Tuning the minimum direct gap of GaAs (zinc blende) through the thickness of a film with (110) faces

For GaAs (zinc blende), the thickness of a film with (110) faces is to be found at which the minimum direct gap comes to 0.79 eV, with a tolerance of 0.05 eV. The runs are done with revPBE in VASP. The crystal structures had been relaxed with PBEsol before these calculations. Runs may be carried out at 4, 10, 16 and 22 Å, and at no other settings.

The first run is made at 16 Å, and 0.94 eV is obtained. The result is too high, and the direction cannot be told from a single run. At 4 Å, 1.77 eV is then found. The search is turned around to 22 Å, on the other side. This gives 0.82 eV. This result is accepted, as it falls within the tolerance of the target. The search required three runs.

For reference, all runs are collected below in the order in which they were made.

| thickness (Å) | minimum direct gap (eV) |
|---|---|
| 16 | 0.94 |
| 4 | 1.77 |
| 22 | 0.82 |